Searching crystals of space group P3m1 for a given maximum zone-centre phonon frequency without LO shift

Calculations with PBE, run in Quantum ESPRESSO 7.5, are made one candidate at a time to find which of 14 crystals of space group P3m1 reaches a maximum zone-centre phonon frequency without LO shift of 231 cm⁻¹, within 20 cm⁻¹. Below, the bulk modulus of each candidate is given as found in earlier calculations.

```
candidate    bulk modulus (GPa)
B2PN                      213.8
MgSnN2                    113.1
Hg3TeSeS                   40.4
LaBiS3                     53.5
AlB2SbP2                  100.6
Ca2Zn2SeS3                 46.0
ZnBeTeSe                   57.0
SiGe                       74.4
In3As2P                    52.0
ScAlInN3                  197.1
AlGaPN                    100.9
YAlIn2N4                  127.2
YScAlN3                   190.1
Ti3Pt3SiGe2               154.7
```

Earlier results indicate that, for crystals of space group P3m1, the maximum zone-centre phonon frequency without LO shift is mostly higher where the bulk modulus is higher. The choice of candidates follows this pattern.

We start with B2PN, which gives 953 cm⁻¹.

To bring the value down, the search moves to a lower bulk modulus. With 40.4 GPa, Hg3TeSeS is chosen, and it gives 227 cm⁻¹.

With this result, the search has found its crystal after two runs.